Matching a required formation energy within a set of crystals that contain aluminium

I ask which of 13 crystals that contain aluminium has a formation energy of −0.7030 eV/atom, within 0.1000 eV/atom, and calculate the formation energy one candidate at a time with r2SCAN in VASP 6.6.1. Earlier calculations give the volume per atom for each candidate, as summarised below.

| candidate | structure | volume per atom (Å³) |
|---|---|---|
| YAlAs2 | P3m1 | 28.18 |
| Al2CuAgTe4 | P1 | 29.17 |
| HfAlNi | P-62m | 15.36 |
| AlAgS2 | Amm2 | 21.13 |
| LaTiAlSnO6 | F-43m | 11.41 |
| AlB2SbP2 | P3m1 | 16.81 |
| Al2Ga4As3N3 | P3m1 | 16.37 |
| ScAlO3 | R-3 | 10.07 |
| La2ScAl3O9 | P-3m1 | 10.38 |
| AlIn7Sb2P6 | Pm | 27.17 |
| ScAl6Ga4InN12 | P1 | 11.44 |
| Y2AlInN4 | Pmm2 | 12.68 |
| Al5BP2N4 | P3m1 | 12.10 |

I guide the selection by a trend seen in earlier results for crystals that contain aluminium: a larger volume per atom mostly comes with a higher formation energy.

For the first candidate, AlIn7Sb2P6, the calculation gives −0.3179 eV/atom. The value lies above the target, so I select AlAgS2, with a smaller volume per atom of 21.13 Å³. I find −0.7461 eV/atom. The value agrees with −0.7030 eV/atom within the tolerance, so this crystal is the answer to the search.